# Picking a crystal by substitution energy among oxygen-doped crystals that contain nitrogen

Here's a search through 11 oxygen-doped crystals that contain nitrogen for a substitution energy of 1.2 eV (tolerance 0.2 eV). Each substitution energy is an r2SCAN calculation in VASP 6.6.1, done one candidate at a time.

For each candidate, the distance to the site's neighbours is already available from earlier calculations:

| candidate | crystal structure | defect | mean distance to neighbours (Å) |
|---|---|---|---|
| BN | – | O-doped, sheet, cell of 32 atoms | 1.50 |
| ZrTiCN | R3m | O-doped, cell of 28 atoms | 2.31 |
| TiTaWN3 | P3m1 | O-doped, cell of 24 atoms | 2.24 |
| Zr2N | P4_2/mnm | O-doped, cell of 24 atoms | 2.29 |
| Zr3HfCN3 | R3m | O-doped, cell of 32 atoms | 2.38 |
| Y2Sc3N5 | Immm | O-doped, cell of 30 atoms | 2.37 |
| Al2GaN3 | C222 | O-doped, cell of 24 atoms | 1.99 |
| SiGe5N8 | Pm | O-doped, cell of 28 atoms | 1.92 |
| Si2SnN4 | Cc | O-doped, cell of 28 atoms | 1.71 |
| Sc3InN4 | Pmmm | O-doped, cell of 32 atoms | 2.35 |
| Si3N4 | I-43d | O-doped, cell of 28 atoms | 1.82 |

For oxygen-doped crystals that contain nitrogen, earlier results suggest that those with a larger distance to the site's neighbours mostly have a lower substitution energy. That helps narrow down which candidate to try.

1. O-doped Zr3HfCN3 comes first, at -1.7 eV.
2. That's too low, so next is a crystal with a smaller distance to the site's neighbours: O-doped Si3N4, at 1.82 Å. It gives 1.3 eV.

This one meets the target of 1.2 eV, so the search ends here after two runs.